This section records a search among 11 crystals that contain cadmium for one with a bulk modulus of 66 GPa, with a tolerance of 3 GPa. Candidates are calculated one after another with SevenNet-0 using SevenNet 0.13.0. The following table lists the volume per atom of the candidates, drawn from calculations carried out earlier.

| candidate | volume per atom (Å³) |
|---|---|
| CdPbTeSe (R3m) | 29.082 |
| CdPd (P4/mmm) | 17.603 |
| Cd2Pb3Se5 (C2/m) | 27.510 |
| Cd2SnSe3 (P-3m1) | 25.103 |
| Zn2Cd2TeSe3 (P3m1) | 28.237 |
| Cd7HgSe8 (Cm) | 30.108 |
| CdAl2O4 (Cmcm) | 9.793 |
| Zn3CdSe4 (P-43m) | 25.128 |
| Mg2Zn3Cd2O7 (R3m) | 13.608 |
| CdSnS3 (R32) | 22.892 |
| MgCd4HgSe4S2 (Cm) | 28.357 |

Previous work on crystals that contain cadmium shows that a larger volume per atom usually goes with a lower bulk modulus. Within crystals that contain cadmium, this serves as a guide when choosing which candidate to calculate.

Beginning with CdPbTeSe, the result is 44 GPa.

That falls short, so the next candidate is Cd2SnSe3, with a smaller volume per atom of 25.103 Å³. The calculation gives 57 GPa.

On a straight line through the two latest results, the target corresponds to a volume per atom of about 22.348 Å³. Among the remaining candidates CdSnS3 is nearest, with 22.892 Å³. Its value is 67 GPa.

Being within the tolerance, this crystal satisfies the search, and no further candidates are examined.